Calculations with PET-OMat-S in UPET 0.3.1 were used to determine the share of Mg replaced by Zn at which MgCN2 (R-3m) attains a volume per atom of 11.107 Å³, within 0.009 Å³. Within this study, runs can be made at 0, 25, 50, 75 and 100 % and at no other setting.

The first run, at 100 %, gives 11.028 Å³.

50 % was tried next, because the first run, made at the end of the range of settings, gave a value that was too low and left candidates on one side only. It gave 11.103 Å³.

No further settings were tried, as this value falls within the tolerance. The search thus required two runs.